Objective: a band gap of 6.8 eV ± 0.2 eV among 11 crystals of space group I-4. Method: HSEsol in the unnamed code, one candidate per run. Structures used here come from an earlier relaxation with PBE.

The known mean atomic mass of each candidate is listed below.

| candidate | mean atomic mass (u) |
|---|---|
| GaInCdSe4 | 87.5 |
| Ga2CdSe4 | 81.1 |
| ZrHfSi2O8 | 37.8 |
| Ag2ReTcO8 | 52.2 |
| BaSrRuPbO6 | 62.9 |
| ScPO4 | 23.3 |
| Cu2HgSnS4 | 71.8 |
| KIn2AgSe4 | 86.6 |
| AlGaIn2N4 | 47.8 |
| ScGaIn2N4 | 50.0 |
| ZrTiSi2O8 | 26.9 |

Earlier results for crystals of space group I-4 show that those with a higher mean atomic mass mostly have a smaller band gap. This guides the choice of candidates.

Cu2HgSnS4 is calculated first and gives 0.5 eV.

The value falls short of the target. Next is ScPO4, which has a lower mean atomic mass (23.3 u). Result: 6.8 eV.

This crystal meets the target, and no further candidates need to be checked.